The aim is to find the pressure at which NbW (Cmmm) has a minimum optical phonon frequency of 167.3 cm⁻¹, to within 0.4 cm⁻¹. Calculations were performed with PBE using VASP. Calculations are available only at the following settings: 0, 3, 6, 9 and 12 GPa.

The first run, at 0 GPa, gives 162.0 cm⁻¹. A value that is too low at the outermost setting leaves only one direction open. This was the outcome of the first run, and the search continued with 6 GPa, which gave 166.1 cm⁻¹. A linear estimate from the last two results places the target near 7.8 GPa. The closest setting, 9 GPa, gives 168.1 cm⁻¹. The closest result, 168.1 cm⁻¹, was obtained with 9 GPa, but it is not within the tolerance. Neither is the result of the neighbouring setting. The two settings, 6 GPa and 9 GPa, give values on either side of 167.3 cm⁻¹, and a linear estimate places the target at approximately 7.8 GPa.